Of 10 crystals of the CdI2 type, one with a density of states near the Fermi level of 0.49 states/eV per atom, within 0.02 states/eV per atom, is sought. Each candidate is calculated in turn with r2SCAN+D3(BJ) in GPAW. For each candidate, the volume per atom is already available from earlier calculations:

```
candidate  volume per atom (Å³)
TaS2                      19.29
SnTe2                     30.49
CuCl2                     19.72
PdSe2                     19.73
VSe2                      19.72
HfTe2                     30.57
PtTe2                     24.50
TiTe2                     26.77
TiSe2                     21.68
ZrTe2                     30.49
```

The choice is guided by earlier results for crystals of the CdI2 type, in which those with a larger volume per atom mostly have a lower density of states near the Fermi level.

First candidate: PdSe2, with a density of states near the Fermi level of 0.38 states/eV per atom. Since the last result is too low, the next candidate has a smaller volume per atom: TaS2, at 19.29 Å³, giving 0.51 states/eV per atom. The result matches the target 0.49 states/eV per atom, so this is the crystal looked for. The search stops after two runs.